Target: a density of 5.325 g/cm³ for NbVO4 (Cmmm), to within 0.006 g/cm³, by varying the biaxial strain in the (001) plane. Calculations were done with PBEsol in VASP. Only -0.5, 0, +0.5 and +1 % can be used as settings for the runs.

Starting at 0 %, we obtain 5.341 g/cm³.

So far the result is too high, and stretching a crystal usually lowers its density. That points to +0.5 %, which gives 5.312 g/cm³. No available setting hits 5.325 g/cm³ closely enough. It sits between the values for the neighbouring settings 0 % and +0.5 %, with +0.5 % the closer at 5.312 g/cm³. A linear estimate between the two reaches the target at about +0.28 %.